This search targets a net spin moment per atom of 1.259 μB, within 0.040 μB, among 12 crystals of space group Pm. Each candidate is calculated separately with PBE in GPAW. All structures had been relaxed with PBEsol prior to these calculations.

Below, each candidate is given with its density of states near the Fermi level from prior calculations.

```
candidate     DOS within 0.2 eV of the Fermi level (states/eV per atom)
CoRh                                                                1.4
Al2CoNi                                                             0.6
Co3IrSi3Ge                                                          0.4
VNi2Pd3SiGe2                                                        0.6
CrW3CN3                                                             0.5
Co2Ru2Si3Ge                                                         0.6
Cr2BiSb3                                                            0.6
VPdPt2Si2Ge2                                                        0.5
V3PtSi4                                                             0.9
NiPt2RuSi4                                                          0.4
Co6NiRu                                                             1.3
Mn3CoB4                                                             0.5
```

Guided by earlier results for crystals of space group Pm, in which the net spin moment per atom is mostly larger where the density of states near the Fermi level is higher, the search proceeds accordingly.

First, Al2CoNi is calculated, yielding 0.078 μB.

This is too low, so a crystal with a higher density of states near the Fermi level follows: Co6NiRu, with 1.3 states/eV per atom. It gives 1.263 μB.

This is the crystal sought, and the search ends after two runs.